Search among crystals that contain chlorine for a target maximum zone-centre phonon frequency without LO shift

Among 13 crystals that contain chlorine, we looked for a maximum zone-centre phonon frequency without LO shift of 782.95 cm⁻¹ to within 50.00 cm⁻¹, calculating one candidate at a time with PBEsol in VASP 6.6.1.

Earlier calculations had given the volume per atom for every candidate, as shown in the following table.

```
candidate	structure	volume per atom (Å³)
CuCl	wurtzite	18.55
TiBN2Cl	I-4m2	11.82
CsRbNaYCl6	F-43m	29.84
Li4BN2Cl	P4/mmm	17.12
KAs4ClO6	P6/mmm	17.82
Na3BrCl2	I4/mmm	23.29
Ca2SbCl	P3m1	33.11
BaCl2	P-62m	28.48
KAg2Cl3	Immm	23.01
PbBiClO2	Cmcm	19.14
Au2BrCl	P3m1	24.46
CaMgAsCl	Pmm2	23.58
Cs2YAgCl6	Fm-3m	29.52
```

For crystals that contain chlorine, earlier results indicated that the maximum zone-centre phonon frequency without LO shift is mostly lower where the volume per atom is larger. The choice was guided by this.

The search began with Au2BrCl. Its maximum zone-centre phonon frequency without LO shift was 287.68 cm⁻¹. This was too low, so a crystal with a smaller volume per atom came next: CuCl, whose volume per atom is 18.55 Å³. It gave 274.39 cm⁻¹. For CuCl, the value moved away from the target, which showed that the volume per atom was not the only factor. We carried on with the search. Since the result was too low, we chose TiBN2Cl, with a smaller volume per atom (11.82 Å³). Its result was 1548.61 cm⁻¹. The last two results, on a straight line, pointed to a volume per atom of about 15.86 Å³. Among those left, Li4BN2Cl (17.12 Å³) was nearest. Its result was 1660.77 cm⁻¹. The result of Li4BN2Cl moved away from the target despite its volume per atom, so the rule of thumb did not hold here. We continued. Since the result was too high, we chose KAs4ClO6, with a larger volume per atom (17.82 Å³). Its result was 795.19 cm⁻¹. It was within the tolerance, so this crystal was the one sought and the search stopped.